### The density of states near the Fermi level of crystals of space group P3m1: looking for a match

Here we ask which of 11 crystals of space group P3m1 comes within 0.010 states/eV per atom of a density of states near the Fermi level of 0.613 states/eV per atom. Calculations with LDA in SIESTA are run for one candidate after another. The atomic positions and cell shapes were relaxed in advance, using rVV10. The following table gives the known mean atomic mass for every candidate.

```
candidate   mean atomic mass (u)
FeNi2Br5Cl                  67.6
NbSnTe4                    120.3
WSnTe4                     135.5
V3GeSnC3                    47.5
Si3GeSnC3                   39.0
TiSi2SnC2                   41.1
Ti3GeSnC3                   46.4
Mg2FeBr5Cl                  59.9
MoSnTe4                    120.8
Nb3GeSnC3                   63.3
TiSnTe4                    112.8
```

We can use what earlier results tell us about crystals of space group P3m1. In these, the ones with a higher mean atomic mass mostly also have a higher density of states near the Fermi level, and this steers the search. First up is WSnTe4. Its density of states near the Fermi level is 0.714 states/eV per atom. Too high. The next candidate should have a lower mean atomic mass, so we pick TiSnTe4, with 112.8 u, and get 0.615 states/eV per atom. With that, this crystal meets the target of 0.613 states/eV per atom, and no further candidates need checking.